Band gap across crystals of two elements: a targeted search

Aim: to find which of 12 crystals of two elements has a band gap of 1.5 eV, within 0.3 eV. The band gap is calculated with DD-RSH-CAM in VASP, one candidate at a time. Geometries were taken from a prior relaxation with HSE06.

For each candidate the mean atomic mass is known in advance. The table gives these values.

```
candidate  structure  mean atomic mass (u)
AlN         wurtzite                  20.5
HfO2          Pca2_1                  70.2
SiO2          P6_322                  20.0
SnO2          P6_322                  50.2
ZrO2          Pca2_1                  41.1
CdS         wurtzite                  72.2
InCl            Cmcm                  75.1
CdSe        wurtzite                  95.7
TiO2        I4_1/amd                  26.6
NaO         P4_2/mnm                  19.5
PbS2           Fd-3m                  90.4
GeO2        P4_12_12                  34.9
```

Among crystals of two elements, earlier calculations indicate that a higher mean atomic mass usually goes with a smaller band gap, and the search is guided accordingly.

1. Candidate 1: TiO2. Result: 4.6 eV.
2. The result exceeds the target. The next candidate therefore has a higher mean atomic mass: SnO2 (50.2 u), which gives 6.4 eV.
3. Against the rule of thumb, SnO2 lies further from the target than before. The mean atomic mass evidently does not decide the matter alone, and the search goes on. Since the value lies above the target, CdSe is chosen for its higher mean atomic mass of 95.7 u. Its result is 1.7 eV.

The result matches the target of 1.5 eV, so this crystal is the one looked for, found after three runs.